## What share of Ge replaced by Si brings GeP (single layer) to the wanted lattice parameter b

Problem: find the share of Ge replaced by Si for which the lattice parameter b of GeP (single layer) is 20.452 Å, within 0.040 Å. Method: calculations with PBEsol, carried out in GPAW. Calculations can only be carried out at the following settings: 0, 16.7, 66.7, 83.3 and 100 %.

At 66.7 %, the first calculation gives 20.661 Å. The first result exceeds the target. A second point is needed to see the direction, so we calculate at 0 % and get 21.169 Å. From a straight line through the two latest points, the target should be near 94 %. At 100 %, the nearest possible setting, we get 20.343 Å. The linear estimate from the last two runs is about 87 %. The closest setting we can use is 83.3 %, and there the result is 20.448 Å. This meets the target: at 83.3 % we obtain 20.448 Å, after four runs in total.

The runs described so far are summarised in the following table, in the order they were made.

| share replaced (%) | b (Å) |
|---|---|
| 66.7 | 20.661 |
| 0 | 21.169 |
| 100 | 20.343 |
| 83.3 | 20.448 |